We want the share of Ge replaced by Ga at which the lattice parameter b of SiGe2C (Cm) reaches 3.41 Å, within 0.01 Å, and we find it with PET-OMAD-S calculations in UPET. The runs are limited to 0, 6.25, 12.5 and 25 %, and nothing in between.

Running first at 12.5 %, we get 3.46 Å. We need a lower value but can't tell the direction from one run, so we check 0 %. It gives 3.49 Å. The last step takes us further off, so we switch sides and run 25 %. It gives 3.41 Å. This one lands close enough to 3.41 Å, inside the tolerance, and the search ends.